Which of 11 crystals with the wurtzite structure has a lattice parameter c of 6.521 Å, within 0.100 Å? We calculate the lattice parameter c one candidate at a time with MACE-MPA-0 in MACE 0.3.16. The candidates and their known mean atomic mass are as follows.

| candidate | mean atomic mass (u) |
|---|---|
| MgO | 20 |
| AlP | 29 |
| WP | 107 |
| CuSe | 71 |
| WAs | 129 |
| SiSn | 73 |
| GaP | 50 |
| SiGe | 50 |
| ZnTe | 96 |
| CdTe | 120 |
| CuH | 32 |

For crystals with the wurtzite structure, earlier results suggest that the lattice parameter c is mostly larger where the mean atomic mass is higher, and the search follows this trend. The first candidate is CdTe, with a lattice parameter c of 7.704 Å. To bring the value down, the search moves to a lower mean atomic mass and takes SiSn (73 u), which gives 6.961 Å. The result is above the target. Next is SiGe, with a lower mean atomic mass of 50 u, giving 6.512 Å. This crystal fits the search, and no further candidates need to be checked.